The aim of this part is to find the biaxial strain in the (0001) plane at which the volume per atom of TaCo6Mo (P-6m2) reaches 11.727 Å³, to within 0.020 Å³, using PET-OMat-S calculations in UPET. Only the settings -2.25, -1.5, -0.75 and 0 % were available for the runs.

The first run, at -0.75 %, gives 11.606 Å³. It is known that stretching a crystal usually gives it more volume. As the current value was too low, this pointed towards 0 %, and that run returned 11.730 Å³.

This value is sufficiently close to the target, and so no further runs were needed. Interpolation between the runs places exactly 11.727 Å³ at roughly -0.018 %.